The question addressed was which of 10 crystals of three elements would have a density of 3.869 g/cm³ with a tolerance of 0.200 g/cm³. Calculations with PBEsol in GPAW 26.7.0 were performed on one candidate at a time.

The candidates are listed below together with their mean atomic mass, which was known in advance.

<table>
<tr><th>candidate</th><th>mean atomic mass (u)</th></tr>
<tr><td>CuPd2Sb (P-6m2)</td><td>99.54</td></tr>
<tr><td>Al5GaAs6 (P31m)</td><td>54.51</td></tr>
<tr><td>KNiF3 (cubic perovskite)</td><td>30.96</td></tr>
<tr><td>Zn4Se3S (Cm)</td><td>66.31</td></tr>
<tr><td>Zn3CdTe4 (Pm)</td><td>102.37</td></tr>
<tr><td>Ba2PtH6 (Cmce)</td><td>52.87</td></tr>
<tr><td>LuTlSe2 (R-3m)</td><td>134.32</td></tr>
<tr><td>Sr3InN3 (P6_3/m)</td><td>59.96</td></tr>
<tr><td>Zn3SeS2 (P3m1)</td><td>56.54</td></tr>
<tr><td>Sr4BiSb (Cmcm)</td><td>113.54</td></tr>
</table>

For crystals of three elements, previous results indicated that the mean atomic mass and the density mostly rose together, those with a higher mean atomic mass having a higher density. This informed the selection.

The first candidate was Zn3SeS2, whose density came out as 4.646 g/cm³. As the value exceeded the target, the next candidate was Ba2PtH6, whose mean atomic mass was lower at 52.87 u. The result was 6.359 g/cm³. Contrary to the rule of thumb, the calculation for Ba2PtH6 led away from the target. The mean atomic mass was therefore not a complete guide. Being too high, the result led to the choice of KNiF3, a crystal with a lower mean atomic mass of 30.96 u, which yielded 4.008 g/cm³. This crystal satisfied the requirement of 3.869 g/cm³, and the search closed after three runs.